**Search among crystals that contain strontium for a chosen density of states near the Fermi level**

Among 14 crystals that contain strontium, one is sought whose density of states near the Fermi level lies within 0.040 states/eV per atom of 1.011 states/eV per atom. Candidates are calculated one after the other, using PBE in FLEUR MaX-R8.1. The geometries used here come from an earlier relaxation with r2SCAN. The mean atomic mass is available for all candidates before the search. The list follows.

\begin{tabular}{lrr}
\hline
candidate & structure & mean atomic mass (u) \\
\hline
SrPd2 & cubic Laves & 100.15 \\
SrIr2 & cubic Laves & 157.35 \\
SrAl2PbO6 & P4/mmm & 44.48 \\
Sr2TiNbO6 & P4/mmm & 41.20 \\
SrRh2 & cubic Laves & 97.81 \\
Sr2CuO3 & Immm & 47.80 \\
SrGa2Pd2 & I4/mmm & 87.98 \\
SrPd2Ge2 & I4/mmm & 89.14 \\
SrSi2Ge2 & P-3m1 & 57.81 \\
SrAl2Si2 & P-3m1 & 39.55 \\
SrGaAg2 & R-3m & 93.27 \\
SrPd2Sb2 & I4/mmm & 108.80 \\
SrPd2As2 & I4/mmm & 90.06 \\
KSrNbWO6 & F-43m & 49.95 \\
\hline
\end{tabular}

Within crystals that contain strontium, the density of states near the Fermi level is mostly higher where the mean atomic mass is higher. Earlier results show this trend. It guides which candidate comes next.

First candidate: Sr2CuO3, with a density of states near the Fermi level of 0.120 states/eV per atom. Below the target. The search turns to SrIr2, whose mean atomic mass is 157.35 u, a higher value. Its result is 1.024 states/eV per atom. This crystal is the one sought. The search ends.